Among 11 crystals that contain rubidium, we look for a crystal whose volume per atom equals 36.05 Å³ within 1.00 Å³. Each candidate is calculated in turn with PET-OMat-S in UPET 0.3.1.

The table collects the mean atomic mass of the candidates, which we know before starting.

\begin{tabular}{lrr}
\hline
candidate & structure & mean atomic mass (u) \\
\hline
RbScCuN2 & P-4m2 & 44 \\
CsRbBr8 & Pc & 86 \\
Cs2Rb2PCl & R-3m & 84 \\
RbAuC2N2 & R-3 & 56 \\
Rb3Ag2AuC6N6 & P-1 & 46 \\
Rb2SnF6 & P-3 & 45 \\
Rb2NaRhF6 & Fm-3m & 41 \\
RbPbCl3 & cubic perovskite & 80 \\
Rb2MgZnH6 & Fm-3m & 27 \\
Rb2HfF6 & P-3m1 & 51 \\
RbTi2PC & P4mm & 45 \\
\hline
\end{tabular}

We rely on earlier results for crystals that contain rubidium, in which a higher mean atomic mass mostly accompanies a larger volume per atom, to select among the candidates. A first calculation for Rb2SnF6 gives 18.26 Å³. The value falls short of the target, and we choose RbPbCl3, whose mean atomic mass is higher at 80 u. It gives 37.24 Å³. To bring the value down, we select Rb2HfF6, whose mean atomic mass of 51 u is lower, and obtain 18.39 Å³. This is too low, so we turn to a crystal with a higher mean atomic mass: RbAuC2N2, with 56 u, gives 27.54 Å³. Search terminated without result. From the results so far and the search rule, the sought crystal should have a mean atomic mass between 56 u and 80 u. None of the untried candidates falls in this interval. Closest value obtained: 37.24 Å³, for RbPbCl3.